### What strain along [111] under uniaxial stress gives BeSe (zinc blende) the mean nearest-neighbour distance we want?

The question here is which strain along [111] under uniaxial stress brings the mean nearest-neighbour distance of BeSe (zinc blende) to 2.2267 Å, within 0.0003 Å. We answer it with PBEsol calculations in GPAW. The possible settings are -1.5, -0.75, 0, +0.75 and +1.5 %. Runs at other values are not an option.

We start at 0 % and get 2.2259 Å. The value so far is too low. Since stretching a crystal usually moves its atoms apart, the next setting to try is +0.75 %, which gives 2.2273 Å. No setting hits the target. The target of 2.2267 Å lies between the results for 0 % and +0.75 %, two neighbouring settings, yet neither comes within the tolerance. The closest is +0.75 %, at 2.2273 Å. A straight line between the two results would reach the target at about +0.43 %.